Among 10 crystals that contain tellurium, a formation energy of -0.23 eV/atom (tolerance 0.03 eV/atom) is sought. Each candidate is calculated in turn with PBEsol using Quantum ESPRESSO.

For all candidates, the mean atomic mass is known beforehand:

```
candidate	structure	mean atomic mass (u)
Cd3SnTe4	P4/mmm	120.79
ZnGeTe2	P4/mmm	98.30
Mg6CdTe4Se3	R3m	71.83
Mg6TeSeS4	P3m1	40.05
SnPb4TeSe4	R3m	139.10
ZnTe	P6_3mc	96.49
TaTe4	P4/mcc	138.27
Zn4TeSe3	Cm	78.25
MgHg3Te3Se	P4/mmm	135.98
ZnCd2Te2Se	I-4m2	104.06
```

Trend from earlier results, limited to crystals that contain tellurium: higher mean atomic mass, mostly higher formation energy. Candidates are picked accordingly.

Run 1 is ZnTe. Its formation energy is -0.39 eV/atom. The result falls short of the target. Next is a crystal with a higher mean atomic mass, ZnCd2Te2Se (104.06 u), which gives -0.43 eV/atom. With ZnCd2Te2Se, the result went the wrong way, so the mean atomic mass is not all that counts. The search goes on from here. To bring the value up, Cd3SnTe4 is taken next, with a higher mean atomic mass of 120.79 u. It gives -0.28 eV/atom. Joining the last two results by a straight line, the target corresponds to a mean atomic mass near 126.37 u. Next is MgHg3Te3Se, at 135.98 u, giving -0.25 eV/atom. The target of -0.23 eV/atom is met by MgHg3Te3Se, at -0.25 eV/atom, after four runs.